**Matching a target mean nearest-neighbour distance within a set of crystals with the cubic perovskite structure that contain oxygen**

Among 16 crystals with the cubic perovskite structure that contain oxygen, the goal is a mean nearest-neighbour distance of 2.117 Å, within 0.010 Å. Candidates are calculated individually with PBEsol using SIESTA. The table below lists the mean atomic mass of each candidate, which is known in advance.

| candidate | mean atomic mass (u) |
|---|---|
| CsTaO3 | 72.37 |
| TiSnO3 | 42.91 |
| ScAlO3 | 23.99 |
| CaTaO3 | 53.80 |
| HfGeO3 | 59.82 |
| LuVO3 | 54.78 |
| KTaO3 | 53.61 |
| SrSnO3 | 50.87 |
| BaRuO3 | 57.28 |
| SrZrO3 | 45.37 |
| ZrGeO3 | 42.37 |
| PbBiO3 | 92.84 |
| GeSiO3 | 29.74 |
| CsSbO3 | 60.53 |
| CaMoO3 | 36.80 |
| TiGeO3 | 33.70 |

Among crystals with the cubic perovskite structure that contain oxygen, the earlier results show a trend: a higher mean atomic mass mostly comes with a larger mean nearest-neighbour distance. This tells us where to look.

For the first calculation I took ScAlO3. The result is 1.959 Å.

The value is below the target. A crystal with a higher mean atomic mass is needed, so I took SrSnO3 (mean atomic mass of 50.87 u), and it gives 2.212 Å.

The linear estimate from the last two results is a mean atomic mass of roughly 40.78 u. ZrGeO3, with 42.37 u, is the closest of those left, and its result is 2.216 Å.

For ZrGeO3 the result moved away from the target, which shows that the mean atomic mass alone is not a reliable guide. Since the result is too high, I moved to a crystal with a lower mean atomic mass, namely GeSiO3 (29.74 u), which gives 1.942 Å.

From a straight line through the two most recent results, the target should sit at a mean atomic mass of about 37.81 u. The best match left is CaMoO3 at 36.80 u, giving 2.120 Å.

So this is the one, and the search ends after five runs.